The task is to find the pressure that gives GaB3N4 (Imm2) a minimum direct gap of 2.446 eV. The result may differ from the target by 0.010 eV. Each run uses r2SCAN+D4 in VASP 6.6.1. Runs can be carried out at 0, 2, 4, 6 and 8 GPa and at no other settings.

The first run is at 0 GPa. It gives 2.578 eV. With the starting setting at the edge of what is available and its result above the target, the search can only proceed in one direction. It moves to 4 GPa, where the calculation returns 2.446 eV. The result lies within the tolerance. The search took two runs in total.